Target: a minimum direct gap of 0.454 eV, within 0.070 eV, among 14 crystals that contain germanium. Each candidate is calculated separately with LDA in PySCF 2.15.1. Before these calculations, the structures had been relaxed with PBE. The mean atomic mass is already known for each candidate:

| candidate | structure | mean atomic mass (u) |
|---|---|---|
| Hg4GeSnSe8 | C2 | 116.1 |
| Ge2SnTe3 | Cm | 107.8 |
| GeSnO4 | Cmmm | 42.6 |
| Ru2SiGe | P2_1 | 75.7 |
| HfGeO4 | P-4m2 | 52.5 |
| SiGe | P3m1 | 50.4 |
| Ge3N4 | P6_3/m | 39.1 |
| RbGeI3 | cubic perovskite | 107.8 |
| Si2GeN4 | P2_1/m | 26.4 |
| CsGeCl3 | R3m | 62.4 |
| GeO2 | rutile | 34.9 |
| GeSe2 | Fdd2 | 76.9 |
| GeSn4Te4Se | R3m | 113.7 |
| Si3Ge5 | P3m1 | 55.9 |

The choice leans on earlier results for crystals that contain germanium, where a higher mean atomic mass has mostly meant a smaller minimum direct gap.

Candidate 1 is HfGeO4, with a minimum direct gap of 0.879 eV. That's too high, so next is a crystal with a higher mean atomic mass: CsGeCl3, at 62.4 u. It gives 1.952 eV. Against the rule of thumb, CsGeCl3 moved away from the target. Mean atomic mass is a guide, not the whole story. With the last result too high, Ge2SnTe3 follows (mean atomic mass 107.8 u, which is higher), and it gives 0.489 eV. That matches the target of 0.454 eV, and the search is done after three runs.